## Which strain along [0001] under uniaxial stress gives Si (R-3) the wanted uniaxial stress

The aim was to find the strain along [0001] under uniaxial stress at which the uniaxial stress of Si (R-3) reached -0.7 GPa, within 0.1 GPa. Calculations with PBE in GPAW 26.7.0 were used. Runs were possible only at -1, -0.5, +0.5 and +1 %.

At +0.5 %, the first run gave 0.6 GPa.

It is known that more stretching needs more tensile stress. Because the current value was too high, -1 % was chosen next. It gave -1.3 GPa.

A straight line through the last two runs reached the target at about -0.53 %. The nearest available setting, -0.5 %, gave -0.6 GPa.

The tolerance was met at this point, and the search for -0.7 GPa was complete.